## Volume per atom of Si2GeO6 (C2) as a function of strain along [001] under uniaxial stress

This search varies the strain along [001] under uniaxial stress for Si2GeO6 (C2). The target is a volume per atom of 13.27 Å³, give or take 0.01 Å³. The calculations use PBEsol in VASP 6.6.1. Runs are possible only at -1.2, 0, +1.2 and +2.4 %.

The first run, at 0 %, gives 13.08 Å³. The value so far is too low. We know that stretching a crystal usually gives it more volume. This points to +1.2 % as the next setting. It gives 13.18 Å³. A straight line through the last two runs reaches the target at about +2.3 %. The nearest available setting is +2.4 %. It gives 13.28 Å³. This falls within the tolerance of the target value, 13.27 Å³. The search ends after three runs.